We have 16 crystals of three elements. We want one whose maximum zone-centre phonon frequency without LO shift is 490.01 cm⁻¹, give or take 40.00 cm⁻¹. Candidates are calculated one by one with SevenNet-l3i5 in SevenNet.

The known values of mean atomic mass for the candidates are as follows.

| candidate | structure | mean atomic mass (u) |
|---|---|---|
| TiMoN2 | P4/mmm | 42.96 |
| TaAl2Cu | P4/mmm | 74.61 |
| HfNb2N3 | C2/m | 67.72 |
| NiWGe | I4mm | 105.05 |
| MgSiAs2 | Pna2_1 | 50.56 |
| CaZrO3 | P4mm | 35.86 |
| Na2PbO2 | C2/c | 57.04 |
| InBN2 | R3m | 38.41 |
| Mn2SiGe | P2_1 | 52.65 |
| CuInS2 | P6_3/mmc | 60.62 |
| Cu3SbS4 | I-42m | 55.08 |
| TaWGe | I4mm | 145.81 |
| ReMoO6 | P4mm | 47.27 |
| Nb4CN3 | Pm-3m | 53.21 |
| Si3CO8 | P3 | 18.69 |
| Al6WMo | P4/mmm | 55.21 |

For crystals of three elements, earlier results link mean atomic mass and maximum zone-centre phonon frequency without LO shift. Where the mean atomic mass is higher, the maximum zone-centre phonon frequency without LO shift is mostly lower. That steers the search. The first candidate is TaAl2Cu. Its maximum zone-centre phonon frequency without LO shift comes out at 365.98 cm⁻¹. Too low. The next candidate should have a lower mean atomic mass. We take CuInS2 (60.62 u), which gives 428.11 cm⁻¹. A straight line through the last two results puts the target at a mean atomic mass of about 46.68 u. Of the candidates left, ReMoO6 comes nearest, at 47.27 u, and it gave 871.79 cm⁻¹. The last two results, joined by a straight line, point to a mean atomic mass of roughly 58.76 u. Next: Na2PbO2 (57.04 u), result 489.67 cm⁻¹. This crystal meets the target of 490.01 cm⁻¹. The search is complete.